## Crystals of three elements: locating a crystal with a prescribed volume per atom

To identify a crystal with a volume per atom of 10.4 Å³ (tolerance 0.5 Å³) among 13 crystals of three elements, r2SCAN+rVV10 calculations were run in VASP 6.6.1 for one candidate at a time.

The search was guided by the known mean atomic mass of each candidate, given in the table below.

| candidate | structure | mean atomic mass (u) |
|---|---|---|
| Si2SnO6 | C2 | 30 |
| Ge4Se3S | Pm | 70 |
| AlCuAu2 | I-4m2 | 121 |
| MgBe3C8 | Immm | 12 |
| BaSn3O4 | Cm | 70 |
| MoTeS | R3m | 85 |
| Ga2SeS | P-6m2 | 63 |
| TaSiC2 | Pmm2 | 58 |
| CaIn2C2 | P2/m | 59 |
| ZrHfS4 | P3m1 | 66 |
| CoPS3 | C2/m | 37 |
| Si2GeC2 | R3m | 31 |
| W2MoSi6 | C222 | 70 |

Among crystals of three elements, earlier results showed that the volume per atom was mostly larger where the mean atomic mass was higher, and candidates were chosen accordingly.

1. For BaSn3O4, the first crystal calculated, the result was 18.1 Å³.
2. Since the value exceeded the target, the next candidate had a lower mean atomic mass. This was Si2SnO6 (30 u), which gave 13.6 Å³.
3. The next candidate, MgBe3C8, was chosen for its lower mean atomic mass of 12 u, because the previous value was too high. It gave 10.3 Å³.

This value agreed with the target of 10.4 Å³ within the tolerance, and the crystal was taken as the one sought.